The search covers 13 crystals of the Cu3Au type, and ends when a candidate with a Young's modulus of 321.5 GPa, within 10.0 GPa, is found. Each LDA calculation is done in VASP.

For reference, the table below lists the volume per atom of every candidate from previous calculations.

```
candidate  volume per atom (Å³)
Fe3Ag                     11.99
La3Y                      31.82
Ag3Sn                     17.56
ZnPt3                     14.34
Al3Co                     12.99
Ag3Hg                     17.02
HfZn3                     15.18
Mn3Fe                      9.96
YPb3                      26.95
Ni3Si                     10.12
NbZn3                     14.19
Pt3Pb                     16.58
FeCo3                      9.71
```

In earlier results for crystals of the Cu3Au type, those with a larger volume per atom have mostly had a lower Young's modulus. This trend, which holds for crystals of the Cu3Au type, is used to guide the choice. The first candidate is HfZn3, with a Young's modulus of 140.9 GPa. As the result is too low, the search moves to a smaller volume per atom, choosing FeCo3 (9.71 Å³). This gives 368.3 GPa. A linear estimate from the last two results points to a volume per atom of roughly 10.84 Å³. The closest remaining candidate is Ni3Si, at 10.12 Å³, which gives 318.7 GPa. This crystal is therefore the one that was looked for, and no further candidates need checking.